A search was undertaken among 12 crystals that contain hafnium for a density of 9.33 g/cm³, within 0.20 g/cm³. Candidates are treated individually, with SevenNet-l3i5 in SevenNet.

Each candidate's mean atomic mass, known beforehand, is given in the following table.

```
candidate   structure  mean atomic mass (u)
HfTiNiSi2       I-4m2                    68
Hf2NbO6         P-3m1                    61
Hf5AlSiC3         R3m                    98
HfSnS4         I4_1/a                    71
HfSn3O8         I-42m                    55
HfCo5NiGe6       Cmm2                    74
HfSnO4         P2_1/c                    60
HfMoCN         P4/mmm                    75
HfCo2Si2       I4/mmm                    71
ZrHf3N2          Amm2                   109
ZrHfCd2O6       Fm-3m                    59
Ba2HfReO6      P4/mmm                    74
```

Among crystals that contain hafnium, earlier results indicate that a higher mean atomic mass mostly goes with a higher density. The selection of candidates is guided accordingly.

The first candidate is HfSn3O8, whose density comes out as 7.76 g/cm³. The last result is too low, so a crystal with a higher mean atomic mass was taken next: HfTiNiSi2, with a mean atomic mass of 68 u. It gave 7.50 g/cm³. Against expectation, the value for HfTiNiSi2 lies further from the target, so the mean atomic mass cannot account for everything. The search is continued nonetheless. As the value is too low, the search moved to a higher mean atomic mass, taking HfMoCN (75 u). The outcome was 10.96 g/cm³. The result lies above the target. Accordingly, HfSnS4 was selected, whose mean atomic mass of 71 u is lower. Its calculation yielded 5.50 g/cm³. The result lies below the target. Accordingly, HfCo5NiGe6 was selected, whose mean atomic mass of 74 u is higher. Its calculation yielded 9.31 g/cm³. This crystal is therefore the one sought, and the search is concluded after five runs.